# Matching a target maximum zone-centre phonon frequency without LO shift within crystals that contain indium

One candidate at a time, revPBE+D3(BJ) runs in CP2K look for a crystal among 17 crystals that contain indium with a maximum zone-centre phonon frequency without LO shift of 208.80 cm⁻¹, within 20.00 cm⁻¹.

The volume per atom of every candidate is known from earlier calculations and listed below.

```
candidate      structure  volume per atom (Å³)
In2SbAs            P-4m2                 31.45
AlGaIn2O6          P-6m2                 11.49
Al2InP2N            P3m1                 18.05
In2SbP               R3m                 29.91
In2O               Pn-3m                 21.99
GaIn2Cu3Se6        P-4m2                 23.34
InAg3         Cu3Au type                 17.52
InS                 C2/m                 22.50
Al3In2As3P2         Imm2                 23.37
AlInSbAs              Pm                 28.08
In2S3               R-3c                 21.93
InSe            P6_3/mmc                 29.02
AlInO3               R32                 10.72
In2AsP             P-4m2                 26.79
Al2GaInO6             R3                  9.91
AlGaIn2Se6         P-6m2                 24.19
InAs         zinc blende                 28.37
```

Earlier results for crystals that contain indium show that a larger volume per atom mostly goes with a lower maximum zone-centre phonon frequency without LO shift, which guides the choice.

The search starts with AlGaIn2Se6, which gives 363.01 cm⁻¹.

The result is too high. Next comes In2SbP, whose volume per atom is larger (29.91 Å³). It gives 299.35 cm⁻¹.

To come down, the next choice is In2SbAs, whose volume per atom of 31.45 Å³ is larger. It gives 204.08 cm⁻¹.

The result for In2SbAs, 204.08 cm⁻¹, lies close enough to 208.80 cm⁻¹. This took three runs.